**HfZn2SnO6 (R3): finding the right biaxial strain in the (0001) plane for a target volume per atom**

This search looks for the biaxial strain in the (0001) plane that brings the volume per atom of HfZn2SnO6 (R3) to 11.76 Å³ (tolerance 0.02 Å³). Calculations use MACE-MPA-0 in MACE 0.3.16. The available settings are limited to -2, -1, 0 and +1 %, and the answer must be sought among these.

First run at 0 %: 11.91 Å³. The value so far is too high. Since stretching a crystal usually gives it more volume, the next run uses -1 %, which gives 11.77 Å³. This falls within the tolerance of the target, and the search ends after two runs.